This section searches 14 films with (11-20) faces for an electron affinity of 2.442 eV, with a tolerance of 0.100 eV. The electron affinity is calculated for each candidate in turn, with LDA in VASP. Before these calculations, the structures were relaxed with a different method, PBE. For each candidate, the band gap is already known from earlier calculations:

| candidate | crystal structure | film | band gap (eV) |
|---|---|---|---|
| Pb2SeS(11-20) | R-3m | 4.3 Å | 1.6 |
| Si2GeSn(11-20) | P3m1 | 4.1 Å, H-capped | 2.6 |
| GaInSbAs(11-20) | P3m1 | 8.7 Å | 0.8 |
| HgCdTe2(11-20) | R3m | 9.4 Å | 0.8 |
| SnPbSe2(11-20) | R-3m | 8.7 Å | 0.8 |
| MgSiO3(11-20) | R3c | 9.8 Å | 3.3 |
| Cs2RbTlI4(11-20) | – | 11 Å, Tl at the surface | 3.3 |
| ZnSiN2(11-20) | P3m1 | 4.6 Å | 1.1 |
| NaYO2(11-20) | R-3m | 6.8 Å | 2.6 |
| ZnCdTeSe(11-20) | R3m | 19.7 Å | 0.8 |
| SiGe(11-20) | P-3m1 | 11.9 Å, H-capped | 0.8 |
| ScAlN2(11-20) | P3m1 | 10.0 Å | 2.2 |
| ScInCdO4(11-20) | R3m | 8.7 Å | 1.4 |
| SiPb(11-20) | wurtzite | 8.8 Å | 0.3 |

For films with (11-20) faces, earlier results suggest that the electron affinity is mostly smaller where the band gap is larger. The choice of candidates follows this trend. The calculation for SiGe(11-20), the first candidate, gives 3.765 eV. The result is above the target. The next candidate, ScAlN2(11-20), has a larger band gap of 2.2 eV and gives 2.401 eV. This crystal is the one that was looked for, so the search ends after two runs.